This search finds the biaxial strain in the (001) plane for which NiS (rock salt) reaches an in-plane stress of 1.553 GPa, with a tolerance of 0.300 GPa. Runs use PBEsol in VASP. Runs are possible only at -1, -0.5, +0.5 and +1 %.

Run 1 is at -0.5 %: -1.743 GPa.

The current value is too low, and more stretching needs more tensile stress. The search therefore moves to +0.5 %. The result there is 1.631 GPa. The result lies within the tolerance, and no further runs are needed.